The question here is at which thickness of a film with (110) faces the band gap of CdTe (zinc blende) reaches 1.42 eV, within 0.03 eV. We answer it with PBE calculations in Quantum ESPRESSO. Only a fixed set of settings is available for runs, namely 4.7, 7, 9.4 and 11.7 Å.

Our first run is at 4.7 Å, with a result of 1.95 eV. The first run already used the setting at one end of the range, and the result came out too high. That leaves only the settings on one side, so the next run uses 9.4 Å, which gives 1.40 eV. This is close enough to the target of 1.42 eV, which ends the search after two runs.